The aim is to find the biaxial strain in the (100) plane that brings the mean nearest-neighbour distance of HfSi2Ge4SnO16 (Cm) to 1.850 Å within 0.002 Å. We calculate this with PET-OMAD-S in UPET. We compute this quantity only at -3, -2, -1 and 0 %.

At 0 %, the calculation yields 1.864 Å. With the current value too high, we turn to -2 %, because stretching a crystal usually moves its atoms apart. This run yields 1.845 Å. The target lies between the results at -2 % and 0 %, so we run at -1 % next, which gives 1.854 Å. No setting meets the tolerance. The target of 1.850 Å lies between the results for the neighbouring settings -2 % and -1 %, but neither falls close enough. The closest is -1 %, with 1.854 Å, and a straight line between the two results reaches the target at about -1.4 %.